### Finding a crystal with a given density among crystals that contain titanium

Which of 12 crystals that contain titanium has a density of 3.7 g/cm³, within 0.2 g/cm³? I calculate the density with MACE-MPA-0 in MACE 0.3.16, one candidate at a time. The mean atomic mass of all candidates is known beforehand. It is given in the following table.

```
candidate	structure	mean atomic mass (u)
TiPbS3	Amm2	70
YTiAl2O6	R3	29
Hf2TiCrN4	P2/m	64
Ti3Nb2C2N3	Imm2	40
LiTiO2	P-3m1	22
TiVMoN3	P3m1	39
TiIr3Ru3Mo	P4mm	128
TiNbGe2	Cmmm	72
Sr2TiIrO6	P4/mbm	51
Ti4GaSn	P-6m2	63
Ba2ZrTiS6	Fm-3m	61
TiMoN2	P-3m1	43
```

For crystals that contain titanium, earlier results link a higher mean atomic mass to a higher density in most cases. I pick candidates with this in mind. The first candidate is Hf2TiCrN4, with a density of 10.2 g/cm³. Above the target. A crystal with a lower mean atomic mass comes next, YTiAl2O6 with 29 u, giving 4.6 g/cm³. The straight line through the last two results crosses the target at a mean atomic mass near 23 u. The nearest candidate still open is LiTiO2, with 22 u, and its result is 3.8 g/cm³. The result lies within the tolerance, so this crystal is the one sought.